### Search over biaxial strain in the (001) plane for the target volume per atom of TiSi2O6 (C2)

At which biaxial strain in the (001) plane does the volume per atom of TiSi2O6 (C2) reach 15.27 Å³, within 0.04 Å³? We answer this with PBE calculations in Quantum ESPRESSO. For this question, the workflow performs runs at -3, -2, -1 and 0 % and at no intermediate setting.

The first run, at -1 %, gives 14.98 Å³.

Because stretching a crystal usually gives it more volume, a result that is too low points to 0 % as the next setting. That run gives 15.26 Å³.

With the result inside the tolerance around the target of 15.27 Å³, the search finishes after two runs.